## Matching a set value of effective hole mass in a screen of crystals of space group P-3m1

It was to be determined which of 10 crystals of space group P-3m1 has an effective hole mass of 0.756 mₑ within 0.090 mₑ. Candidates were calculated one after the other using VASP 6.6.1 at the PBE level.

The candidates are listed below together with their band gap, taken from earlier calculations.

```
candidate   band gap (eV)
LaScAl2O6           3.504
ZrAl2PbO6           0.836
BaSrMg4As4          1.107
BaSrMg4Bi4          0.401
NaLiAg2Te2          0.537
LaScO3              3.018
CaZn2P2             0.871
K2Si2Ge2O7          3.609
RbAg3O2             1.284
Sb2O3               0.415
```

The selection is guided by earlier results for crystals of space group P-3m1, in which a larger band gap mostly went with a larger effective hole mass. The first candidate was K2Si2Ge2O7, for which an effective hole mass of 2.496 mₑ was obtained. The value exceeds the target. Accordingly, RbAg3O2, whose band gap is smaller at 1.284 eV, was calculated next and yielded 0.778 mₑ. The target of 0.756 mₑ is thus met within the tolerance, and the search is concluded after two runs.